For Cu2SeS (P3m1), the pressure that brings the change in volume per atom to -5.5 % within 0.5 % was sought through calculations with PBE in Quantum ESPRESSO 7.5. Calculations can be performed only at the following settings: 5, 10, 15 and 20 GPa.

The search was begun at 10 GPa, where -10.1 % was obtained. As the value was too low and the direction of change was not yet known, a second run was made at 5 GPa. It gave -5.8 %. The target of -5.5 % was thus met within the tolerance, and no further runs were made.